For NaBr (rock salt), the pressure is varied until the calculated density equals 3.632 g/cm³ within 0.010 g/cm³. All runs use PBEsol+D3(BJ) in Quantum ESPRESSO 7.5. Only the following settings can be evaluated: 0, 0.5, 1, 1.5 and 2 GPa.

The search begins at 2 GPa, which gives 3.720 g/cm³. The value so far is too high. Since pressure raises the density, the next run uses 1 GPa, which gives 3.609 g/cm³.

The target falls between the runs at 1 GPa and 2 GPa. The next run is therefore placed at 1.5 GPa and gives 3.665 g/cm³. Although the results for 1 GPa and 1.5 GPa enclose the target of 3.632 g/cm³, neither lies within the tolerance, and no setting between them is available. The closest result is 3.609 g/cm³, obtained with 1 GPa. A linear estimate puts the required setting at about 1.21 GPa.